We want to know at which strain along [0001] under uniaxial stress the density of states near the Fermi level of Co3Ge2 (P-6m2) comes to 0.917 states/eV per atom, allowing 0.004 states/eV per atom either way. PBEsol calculations in VASP will tell us. Keep in mind that runs exist for -1.5, -0.75, 0, +0.75 and +1.5 % only.

The calculation at 0 % comes out at 0.939 states/eV per atom. We are above the target. To find out which direction helps, we run at +1.5 % as well, which gives 0.983 states/eV per atom. A linear estimate based on the last two runs points to about -0.75 %. We take the nearest available setting, -0.75 %, which gives 0.917 states/eV per atom. This lies within the tolerance of the target, so no further runs are needed.